## Tuning the volume per atom of TiSiO4 (P2) by strain along [010] under uniaxial stress

This section records a search for the strain along [010] under uniaxial stress at which the volume per atom of TiSiO4 (P2) equals 16.10 Å³ to within 0.01 Å³. All runs used PBEsol in Quantum ESPRESSO 7.5. My runs can be set up at 0, +0.75, +1.5 and +2.25 % and nowhere else.

I started at 0 %, which gives 15.86 Å³. So far the value is too low. Since stretching a crystal usually gives it more volume, I moved to +0.75 %, which gives 15.94 Å³. The linear estimate from the last two runs is about +2.25 %. I used +2.25 %, the nearest setting available, and it gives 16.10 Å³. That result lies close enough to the target of 16.10 Å³, and the search stops after three runs.